## Determination of the share of Li replaced by Na at which LiLuRhSb (F-43m) attains a specified shear modulus

The share of Li replaced by Na at which the shear modulus of LiLuRhSb (F-43m) reaches 47 GPa, within 1 GPa, is sought. It is determined by calculations with PBEsol in the unnamed code. The available settings are restricted to 0, 33.3, 66.7 and 100 %.

At 0 %, a value of 58 GPa is obtained. At the outermost setting used in the first run, the value came out too high, which leaves only the settings on one side. Of these, 66.7 % is taken next and gives 50 GPa. On a straight line through the last two results the target lies near 92 %. This is approximated by 100 %, which gives 47 GPa. With this result inside the tolerance, the search is complete after three runs.